For KLiTe (P4/nmm), the biaxial strain in the (001) plane was sought at which the maximum zone-centre phonon frequency without LO shift equalled 287 cm⁻¹ to within 1 cm⁻¹. All runs used SevenNet-l3i5 in SevenNet. The available runs covered -2, -1, 0, +1 and +2 %, and nothing in between or beyond.

At 0 %, the initial run yielded 283 cm⁻¹.

The first value was below the target. A probe at +1 % was made next and yielded 280 cm⁻¹.

By linear estimate from the two latest runs, the target lay near −1.3 %. The next run used −1 % and gave 287 cm⁻¹.

The result met the target of 287 cm⁻¹ within the tolerance, so no further runs were made.